The search ran over 10 point defects in crystals that contain germanium, looking for a maximum gap near the Fermi level of 3.830 eV within 0.100 eV. Candidates were calculated one after another with PBEsol in the unnamed code.

Earlier calculations had already given us the distance to the site's neighbours of all the candidates. They are listed here.

| candidate | crystal structure | defect | mean distance to neighbours (Å) |
|---|---|---|---|
| Na2Ge3P3 | C2/m | Ba-doped, cell of 32 atoms | 3.43 |
| Si7Ge | Cm | 2.38% Al | 2.43 |
| HfGeO4 | P6_3mc | H-doped, cell of 36 atoms | 1.94 |
| SiGe | R3m | Al-doped, +0.5% biaxial strain in the (0001) plane, cell of 32 atoms | 2.44 |
| Si2GeO6 | C2 | Ga-doped, cell of 36 atoms | 1.82 |
| ZrGeO4 | P4/nbm | Bi-doped, cell of 24 atoms | 2.10 |
| TiSiGeSnO8 | Imm2 | P-doped, cell of 36 atoms | 2.28 |
| SiGeO4 | C2 | 12.5% Al | 1.74 |
| Zr3GeO8 | I-42m | Nb-doped, cell of 24 atoms | 2.17 |
| Ge3TeSeS | P3m1 | Bi-doped, cell of 24 atoms | 2.77 |

The choice was guided by earlier results for point defects in crystals that contain germanium, where those with a larger distance to the site's neighbours mostly had a smaller maximum gap near the Fermi level.

The first candidate was Al-doped SiGe, and its maximum gap near the Fermi level came out as 0.297 eV. With the result below the target, we chose SiGeO4 with 12.5% Al, which had a smaller distance to the site's neighbours at 1.74 Å, and got 3.781 eV. That matched the target of 3.830 eV, and the search ended after two runs.